Calculations with PBE in VASP 6.6.1 were run one candidate at a time to find which of 10 crystals of space group Cm that contain carbon had a formation energy of 0.20 eV/atom, within 0.05 eV/atom. The volume per atom of each candidate was already known from earlier calculations and is listed below.

```
candidate,volume per atom (Å³)
Si3Pb5C2,24.29
Ti2Ta4WC7,10.84
MnSiCO,11.31
W4Si5C3,12.37
Si4GeSnC4,13.29
Si2Ge2SnC,19.29
Si3SnC2,16.25
Si7GeSn2C2,19.33
GePb3C6,17.79
Ti6TaVC4,13.12
```

For crystals of space group Cm that contain carbon, earlier results had shown that the volume per atom and the formation energy mostly rose together, with a larger volume per atom giving a higher formation energy. We relied on this when choosing. The calculation for the first candidate, Ti2Ta4WC7, gave −0.65 eV/atom. The result was below the target, and we moved to a larger volume per atom with GePb3C6 (17.79 Å³), which gave 0.90 eV/atom. A linear estimate based on the last two results gave a volume per atom of about 14.65 Å³. Si4GeSnC4, with 13.29 Å³, came nearest of the candidates left and gave 0.19 eV/atom. At 0.19 eV/atom, the result for Si4GeSnC4 met the target of 0.20 eV/atom, and the search was complete after three runs.